The aim is to find the biaxial strain in the (001) plane at which the density of states near the Fermi level of MnAl (P4/mmm) equals 1.40 states/eV per atom to within 0.02 states/eV per atom. I use WC calculations carried out with FLEUR MaX-R8.1. Before these calculations, I relaxed the crystal structures with a different method, PBEsol. Only the settings -1.2, 0, +1.2 and +2.4 % could be computed, so the answer has to be chosen from among them.

I begin at +2.4 %, where I find 1.53 states/eV per atom. My first result, obtained at one limit of the settings, exceeded the target. With only one direction left to explore, I ran +1.2 % next and obtained 1.45 states/eV per atom.

Drawing a straight line through the two most recent results, I place the target at about +0.4 %. The calculation at 0 %, the closest setting available, yields 1.37 states/eV per atom. No setting met the target. The target of 1.40 states/eV per atom lies between the results for 0 % and +1.2 %, which are neighbouring settings, but neither result is within the tolerance. The closest is 0 %, with 1.37 states/eV per atom. A linear interpolation between the two suggests the target would be reached at about +0.4 %.